**NbSiAs (P4/nmm): adjusting thickness of a film with (100) faces to reach a set surface energy**

Goal: a surface energy of 1.917 J/m² (within 0.005 J/m²) for NbSiAs (P4/nmm), reached by changing the thickness of a film with (100) faces. Calculations were done with PBE in VASP. The possible settings were 5.3, 7, 8.8 and 10.5 Å, and runs were restricted to these.

We started at 8.8 Å, which gave 1.835 J/m². Because the value was too low and one run gave no direction, we made a second run at 5.3 Å. It came out at 1.920 J/m². This was close enough to 1.917 J/m², which ended the search after two runs.